At which strain along [1-100] under uniaxial stress does the transverse strain of TaS2 (CdI2 type) reach −0.192 %, within 0.020 %? Calculations with LDA in SIESTA are used to find it. The choice of setting is restricted to -1, -0.5, +0.5 and +1 %.

The search begins at −1 %, which gives 0.182 %. The search moves to +0.5 %, because the value is too high and a crystal that is stretched in one direction usually shrinks across it. At +0.5 % the result is −0.099 %. From the last two runs, a linear estimate gives roughly +1.00 %. The closest setting that can be used is +1 %. It yields −0.181 %. That meets the target of −0.192 %. Search complete.

All runs from the text above, in order of execution, are collected in the table below.

```
strain (%)	transverse strain (%)
-1	0.182
0.5	-0.099
1	-0.181
```